## Pressure needed for a given density in Hf2TeSe2S (P3m1)

At what pressure is the density of Hf2TeSe2S (P3m1) equal to 7.93 g/cm³, within 0.02 g/cm³? PBE+D3(BJ) calculations in VASP 6.6.1 give the answer. The available settings are 0, 0.5, 1, 1.5 and 2 GPa, and no others can be run.

The first run, at 0 GPa, gives 7.61 g/cm³.

So far the result is too low. Because pressure raises the density, the search moves to 0.5 GPa, which gives 7.73 g/cm³.

A linear estimate from the last two runs puts the target near 1.33 GPa. The closest setting, 1.5 GPa, gives 7.92 g/cm³.

Close enough to the target. Search finished after three runs.